### Finding a crystal with a target density among crystals of space group Pnma

Among 11 crystals of space group Pnma, we look for one whose density comes to 8.10 g/cm³, with a tolerance of 0.30 g/cm³. We compute the density candidate by candidate, using SevenNet-l3i5 in SevenNet 0.13.0.

Before the search, we collect the known mean atomic mass of every candidate in a table.

| candidate | mean atomic mass (u) |
|---|---|
| PtGe | 133.9 |
| FeAs | 65.4 |
| MnCoP | 48.3 |
| MoGe2 | 80.4 |
| NiSi | 43.4 |
| YNi | 73.8 |
| CoWP | 91.2 |
| WP | 107.4 |
| PtSi | 111.6 |
| TiIrSi | 89.4 |
| SrHfO3 | 62.8 |

Among crystals of space group Pnma, a higher mean atomic mass mostly goes with a higher density, according to earlier results. This guides which candidate I pick next.

1. We begin the search with SrHfO3. Its density comes out as 7.51 g/cm³.
2. Since the last value is too low, the next candidate is FeAs, with a higher mean atomic mass of 65.4 u. We obtain 8.07 g/cm³.

The result falls within the tolerance, so this is the crystal the search is after.